# Setting the lattice parameter c of BaNa2BrN (P4/mmm) through the share of Na replaced by Cd

Take BaNa2BrN (P4/mmm). We change its share of Na replaced by Cd until the lattice parameter c is 5.4275 Å, within 0.0200 Å. The calculations are PBEsol, done in VASP. There are runs at 0, 6.25, 12.5 and 25 %. Those are the only settings we can use.

At 6.25 %, the first run gives 5.4844 Å. Too high. With only one point, the direction is unclear. A second run at 12.5 % gives 5.5524 Å. From a straight line through the last two runs, the target sits at roughly 1.0 %. Running at 0 %, the closest option, gives 5.3884 Å. We have bracketed 5.4275 Å between 0 % and 6.25 %. There is no setting between these two. Neither result is close enough. The best we have is 0 %, at 5.3884 Å. Interpolating linearly, the target would sit at about 2.5 %.